The question is which of 16 crystals that contain indium has a band gap equal to 1.293 eV to within 0.100 eV. Candidates are calculated one after another with DD-RSH-CAM, using VASP. The crystal structures were relaxed beforehand with r2SCAN.

The following table gives the mean atomic mass of every candidate, which is available in advance.

```
candidate  structure  mean atomic mass (u)
Al5InAs6        C222                  58.3
Al2GaInP4       Amm2                  45.3
GaInCdO4         R3m                  51.6
Al2In3P5       I-4m2                  55.3
GaInTeS2          Cc                  75.3
Al2GaInN4       Amm2                  36.8
InPbAsSe         R3m                 119.0
In4AsP3          R3m                  78.4
Sc2AlInN4       P3m1                  36.0
Al2In3As5      I-4m2                  77.3
Nb2GaInO8         P2                  41.5
InBN2          P-4m2                  38.4
In2O3           C2/m                  55.5
Al2In3Sb5      I-4m2                 100.7
GaInP2         P-4m2                  61.6
Y2AlInN4        P3m1                  47.0
```

Earlier results for crystals that contain indium show that those with a higher mean atomic mass mostly have a smaller band gap. This guides the choice of candidates. The search begins with Y2AlInN4, which gives 2.201 eV. Since the value exceeds the target, the search moves to a higher mean atomic mass. GaInP2, at 61.6 u, gives 1.749 eV. The value is too high. GaInTeS2, with its higher mean atomic mass of 75.3 u, is calculated next and yields 2.997 eV. Contrary to the guiding assumption, GaInTeS2 gives a value further from the target. Mean atomic mass alone does not account for the result. Further candidates are calculated. To lower the result, Al2In3Sb5 is chosen, whose mean atomic mass is higher (100.7 u). Its value is 0.882 eV. The value is too low. In4AsP3, with its lower mean atomic mass of 78.4 u, is calculated next and yields 1.006 eV. Below target. Selecting a lower mean atomic mass: Al2In3As5, mean atomic mass 77.3 u, result 1.247 eV. This is the crystal that was looked for. No further candidates are examined.